This section follows a search for the biaxial strain in the (100) plane that gives V2ZnO6 (C2/m) a volume per atom of 13.68 Å³, within 0.02 Å³, the volume per atom being calculated with SevenNet-0 in SevenNet 0.13.0. Only the settings 0, +0.8, +1.6 and +2.4 % are open to calculation, which means that the value in question has to be located within this fixed set.

Starting at 0 %, one obtains 13.58 Å³. It is known that stretching a crystal usually gives it more volume. With the current value too low, this fixes the side on which the search must continue, and the run with +1.6 % returned 13.78 Å³. A straight line through the last two runs reaches the target at about +0.80 %. The nearest available setting is +0.8 %, which gives 13.67 Å³. The result falls within the tolerance of the target, and the search is complete after three runs.